Searching among point defects in crystals that contain tantalum for a target defect formation energy

Among 13 point defects in crystals that contain tantalum, we look for a defect formation energy of 1.878 eV, allowing a tolerance of 0.200 eV. The defect formation energy is computed with PBE in VASP 6.6.1, one candidate at a time.

Earlier calculations provide the maximum shift of a host atom for every candidate. These values are collected below.

| candidate | crystal structure | defect | max. shift of a host atom (Å) |
|---|---|---|---|
| TaCo6Mo | P4/mmm | Mo vacancy, cell of 31 atoms | 0.064 |
| Ta3NbC4 | R-3m | C vacancy (next to 3 Nb and 3 Ta), cell of 31 atoms | 0.065 |
| Y2TaNbO8 | P2 | O vacancy (site 2 of 4), cell of 23 atoms | 0.230 |
| TaWB2 | R-3m | B vacancy, cell of 27 atoms | 0.067 |
| Ta5NbN6 | Cm | Ta vacancy (site 2 of 4), cell of 23 atoms | 0.166 |
| TaNbCN | R3m | C vacancy, cell of 27 atoms | 0.062 |
| TaNbO5 | Pm | O vacancy (site 1 of 5), cell of 27 atoms | 0.240 |
| TiTaNbAl9 | Fmm2 | Al vacancy (next to 8 Al, 1 Nb, 2 Ta and 1 Ti), cell of 35 atoms | 0.063 |
| Ta4Nb2CN5 | Pm | N vacancy (site 3 of 5), cell of 23 atoms | 0.090 |
| TaVC | P3m1 | V interstitial, cell of 28 atoms | 1.873 |
| LuTaO4 | C2/c | O vacancy (4-fold site), cell of 23 atoms | 0.100 |
| Ta2NbN3 | P-6m2 | Nb-on-Ta antisite, cell of 24 atoms | 0.010 |
| LuYTa2O8 | P2 | Ta vacancy (site 2 of 2), cell of 23 atoms | 0.978 |

Earlier results for point defects in crystals that contain tantalum show that those with a larger maximum shift of a host atom mostly have a higher defect formation energy. This tendency guides the choice among the candidates. We start with the N vacancy in Ta4Nb2CN5, which gives 2.998 eV. Since the result is too high, the next candidate should have a smaller maximum shift of a host atom. We choose the Nb-on-Ta antisite in Ta2NbN3, with 0.010 Å, and obtain -0.060 eV. Since the result is too low, the next candidate should have a larger maximum shift of a host atom. We choose the B vacancy in TaWB2, with 0.067 Å, and obtain 0.299 eV. The search ends here without a match for the target of 1.878 eV. The results obtained so far, read alongside the guiding rule, indicate that the wanted crystal should have a maximum shift of a host atom between 0.067 Å and 0.090 Å. No candidate that remains untried has a maximum shift of a host atom in this interval. Of the crystals computed, the N vacancy in Ta4Nb2CN5 came closest, with a value of 2.998 eV.